Runs with revTPSS in VASP are used to find the strain along [100] under uniaxial stress at which Ge2SiN4 (I-42d) reaches a band gap of 2.45 eV. A deviation of up to 0.01 eV is accepted. These calculations start from structures relaxed with PBE. Calculations are available only at -3, -1.5, 0, +1.5 and +3 %.

A first calculation at +1.5 % yields 2.33 eV. The value so far is below the target. The direction of change is not yet known. A second run at 0 % gives 2.41 eV. Further in the same direction lies −1.5 %. The run there gives 2.47 eV. The search ends without a match. The results for the adjacent settings −1.5 % and 0 % bracket the target of 2.45 eV. Both miss the tolerance. The nearer result is 2.47 eV, from −1.5 %. A straight line between them crosses the target at about −1.0 %.